## How to find the pressure that gives ZrSe2 (CdI2 type) a wanted minimum optical phonon frequency

We want to find the pressure at which ZrSe2 (CdI2 type) has a minimum optical phonon frequency of 115.86 cm⁻¹, allowing 0.60 cm⁻¹ either way. Each run is a calculation with PBE+D3(BJ) in GPAW. Runs are available at 0, 0.5, 1 and 2 GPa and at no other settings.

The first run, at 0.5 GPa, gives 114.79 cm⁻¹.

This falls short of the target. To find out which way to move, we make a second run at 2 GPa, which gives 123.57 cm⁻¹.

The target lies between the results at 0.5 GPa and 2 GPa, so we try 1 GPa, which lies between them. It gives 117.71 cm⁻¹.

None of the available settings gives a result within the tolerance. The target of 115.86 cm⁻¹ falls between the results for 0.5 GPa and 1 GPa, which are neighbours. The closest is 0.5 GPa, with 114.79 cm⁻¹. Linear interpolation between the two results suggests the target would be met at about 0.68 GPa.